For CdZnS2 (P-4m2), the volume per atom depends on strain along [110] under uniaxial stress. The aim is a value of 21.72 Å³, within 0.01 Å³. The calculations are done with PBEsol in SIESTA 5.4.2. The settings at which a calculation may be performed are restricted to -1, 0, +1 and +2 %.

Start at +1 %. The result is 21.69 Å³.

So far the result was too low. It is known that stretching a crystal usually gives it more volume. That pointed to +2 % as the next setting. The run gave 21.72 Å³.

This result is within the tolerance. In total the search used two runs.